In this example we search 11 films that contain bismuth for a band gap of 2.68 eV, allowing 0.10 eV, and we calculate the band gap of one candidate at a time with PBE in Quantum ESPRESSO.

The table below gives the mean nearest-neighbour distance of every candidate, taken from earlier calculations.

```
candidate        crystal structure                     film  mean nearest-neighbour distance (Å)
VBiN2F2(010)                  Cmmm                   11.3 Å                               2.0000
Sn2Bi3(11-20)                    –  12 Å, Sn at the surface                               3.0268
SrBiBrO2(100)                 Cmcm                    8.8 Å                               2.4381
LaAl2BiO6(100)               I-42m                   10.7 Å                               1.9860
CaMg2BiN(11-20)                  –   10 Å, N at the surface                               2.3357
GaNi2Bi(100)                Pmn2_1                    6.1 Å                               2.4688
BiS2(001)                     C2/m                   22.0 Å                               2.4301
AlBiO3(11-20)                  R3c                    8.1 Å                               1.9282
YBi(001)                 rock salt                   12.7 Å                               3.1221
Bi2SeO2(101)                I4/mmm                    7.5 Å                               2.3257
InBi(110)              zinc blende                    9.7 Å                               2.9532
```

Earlier results for films that contain bismuth show that those with a larger mean nearest-neighbour distance mostly have a smaller band gap, and this guides our choice among the candidates.

We start with GaNi2Bi(100), whose band gap comes out as 0.00 eV.

As the last result is too low, we pick AlBiO3(11-20), whose mean nearest-neighbour distance of 1.9282 Å is smaller, and find 2.87 eV.

By a linear estimate from the last two results, the target should lie at a mean nearest-neighbour distance of about 1.9640 Å. The candidate left that comes nearest is LaAl2BiO6(100), with 1.9860 Å, and its result is 2.61 eV.

With this result inside the tolerance, we have found the crystal we were looking for.